### Dependence of the density of NaLaTi2O6 (Fm-3m) on the pressure

Calculations with r2SCAN, performed in VASP, are used to find the pressure at which NaLaTi2O6 (Fm-3m) has a density of 5.12 g/cm³, allowing a deviation of 0.01 g/cm³. Calculations are available only at the settings 0, 1.5, 3 and 6 GPa.

The first run, at 0 GPa, gives 5.05 g/cm³. It is established that pressure raises the density. Since the value so far is too low, the search moved to 1.5 GPa, where the calculation gave 5.08 g/cm³. The last two results, joined by a straight line, point to about 3.5 GPa. Since the nearest available setting is 3 GPa, the next run is made there. It gives 5.12 g/cm³. The run at 3 GPa gives 5.12 g/cm³, which is close enough to 5.12 g/cm³. The search ends after three runs.